Finding the biaxial strain in the (001) plane that gives Ba2TiSnO6 (P4/mmm) a target minimum direct gap

At which biaxial strain in the (001) plane does the minimum direct gap of Ba2TiSnO6 (P4/mmm) come to 3.133 eV, within 0.007 eV? Calculations with r2SCAN in GPAW 26.7.0 answer the question. Runs exist only at the following settings: 0, +0.8, +1.6 and +2.4 %.

At +2.4 %, the first calculation yields 3.118 eV. The search opens at the extreme setting, and the result falls short of the target. Settings on one side are all that is left, and the next run, at +0.8 %, yields 3.187 eV. The runs at +0.8 % and +2.4 % enclose the target. A run at +1.6 %, between the two, yields 3.152 eV. Between +1.6 % and +2.4 % the result passes the target of 3.133 eV, but both values stay outside the tolerance and no further setting is available. The best result is 3.118 eV, at +2.4 %. A straight line through the two results reaches the target at about +2.05 %.